Which of these 11 sheets that contain indium has an electron affinity of 3.781 eV, within 0.200 eV? We calculate the electron affinity one candidate at a time, using PBEsol in Quantum ESPRESSO.

From earlier calculations, the mean nearest-neighbour distance of every candidate is known. It is listed below.

\begin{tabular}{lr}
\hline
candidate & mean nearest-neighbour distance (Å) \\
\hline
GaIn2S3 & 2.4223 \\
NaInI4 & 2.9383 \\
Zn2In2O5 & 2.1220 \\
InBr & 2.9602 \\
GaIn2Se3 & 2.5493 \\
In4Br3Cl & 2.9175 \\
GaInSeS & 2.4941 \\
In4BrCl3 & 2.8375 \\
In2Te3 & 2.7959 \\
In2Cd2O5 & 2.2259 \\
GaIn2Te3 & 2.6907 \\
\hline
\end{tabular}

Earlier results for sheets that contain indium show that a larger mean nearest-neighbour distance mostly goes with a smaller electron affinity. This guides the choice.

In2Cd2O5 is calculated first and gives 6.813 eV.

Above target. Next candidate: In4BrCl3, whose mean nearest-neighbour distance is larger at 2.8375 Å. Result: 2.593 eV.

The last two results, on a straight line, point to a mean nearest-neighbour distance of about 2.6653 Å. GaIn2Te3 (2.6907 Å) is nearest and gives 3.836 eV.

This is the crystal that was looked for. The search ends after three runs.